Finding a crystal with the required elastic constant C12 among crystals of space group P3m1

The elastic constant C12 is to be 32.3 GPa, within 4.0 GPa, for one of 13 crystals of space group P3m1. Candidates are calculated singly with MACE-MPA-0, using MACE.

The following table lists the volume per atom for each candidate, taken from earlier calculations.

| candidate | volume per atom (Å³) |
|---|---|
| TiSnS | 19.87 |
| Zn5PbTe5Se | 31.25 |
| AlCuO2 | 11.69 |
| TaCo3Ru2 | 13.19 |
| Al2InAsP2 | 23.37 |
| MnCoPd | 13.54 |
| NaLiS2 | 19.86 |
| Zn5BeTeS5 | 20.61 |
| Al6CoNiRu | 15.71 |
| AlGa3SbP3 | 23.09 |
| AlIn5PN5 | 16.50 |
| Nb2Si3C5 | 11.97 |
| Hf2SnPb3O9 | 14.54 |

Earlier results for crystals of space group P3m1 show that those with a larger volume per atom mostly have a lower elastic constant C12. This guides the choice.

Candidate 1 is MnCoPd, with an elastic constant C12 of 95.3 GPa.

Too high, so Zn5BeTeS5 is tried next, with its larger volume per atom of 20.61 Å³. Result: 51.7 GPa.

From the last two results, a straight line places the target at about 23.76 Å³ in volume per atom. We take Al2InAsP2 (23.37 Å³) and obtain 55.6 GPa.

The result for Al2InAsP2 moved away from the target, against the rule of thumb, so the volume per atom is not all that counts. The search continues. Since the value exceeds the target, we choose a larger volume per atom: Zn5PbTe5Se (31.25 Å³), which gives 30.6 GPa.

The result agrees with the target of 32.3 GPa within the tolerance, so this is the crystal sought.